Using UPET with PET-OMAD-S, we calculate the surface energy of 12 films with (11-20) faces, one at a time, looking for a value of 1.09 J/m² within 0.10 J/m². The following table gives the mean nearest-neighbour distance for each candidate, as found in earlier calculations.

<table>
<tr><th>candidate</th><th>crystal structure</th><th>film</th><th>mean nearest-neighbour distance (Å)</th></tr>
<tr><td>TaNbC(11-20)</td><td>P3m1</td><td>6.2 Å</td><td>2.10</td></tr>
<tr><td>HfTiCN(11-20)</td><td>R3m</td><td>4.7 Å</td><td>2.11</td></tr>
<tr><td>GeSnTe2(11-20)</td><td>C2/m</td><td>4.3 Å</td><td>2.80</td></tr>
<tr><td>YScAlN3(11-20)</td><td>P3m1</td><td>4.8 Å</td><td>2.06</td></tr>
<tr><td>MgSnN2(11-20)</td><td>P3m1</td><td>5.1 Å</td><td>2.00</td></tr>
<tr><td>Hg2AsI(11-20)</td><td>R3m</td><td>4.4 Å</td><td>2.59</td></tr>
<tr><td>NbMo2CN2(11-20)</td><td>P3m1</td><td>7.3 Å</td><td>2.08</td></tr>
<tr><td>LaYO3(11-20)</td><td>P-3m1</td><td>7.6 Å</td><td>2.22</td></tr>
<tr><td>InSb(11-20)</td><td>wurtzite</td><td>4.7 Å</td><td>2.78</td></tr>
<tr><td>MoSi3C4(11-20)</td><td>P3m1</td><td>7.8 Å</td><td>1.85</td></tr>
<tr><td>In2CO(11-20)</td><td>P-6m2</td><td>3.9 Å</td><td>2.15</td></tr>
<tr><td>ZrSiC2(11-20)</td><td>P6_3mc</td><td>6.7 Å</td><td>1.91</td></tr>
</table>

For films with (11-20) faces, previous calculations suggest that as the mean nearest-neighbour distance rises, the surface energy tends to fall. We choose the next candidate on that basis. For ZrSiC2(11-20), the first candidate, the calculated surface energy is 1.41 J/m². Since the value is too high, we try YScAlN3(11-20), whose mean nearest-neighbour distance is larger at 2.06 Å. The result is 2.49 J/m². Contrary to the rule of thumb, YScAlN3(11-20) takes us further from the target. Clearly the mean nearest-neighbour distance does not decide everything, but we carry on. To bring the value down, we pick a crystal with a larger mean nearest-neighbour distance: Hg2AsI(11-20), at 2.59 Å. This gives 0.07 J/m². Since the value is too low, we try LaYO3(11-20), whose mean nearest-neighbour distance is smaller at 2.22 Å. The result is 1.06 J/m². As this falls within the tolerance, the search ends with this crystal, after four runs in total.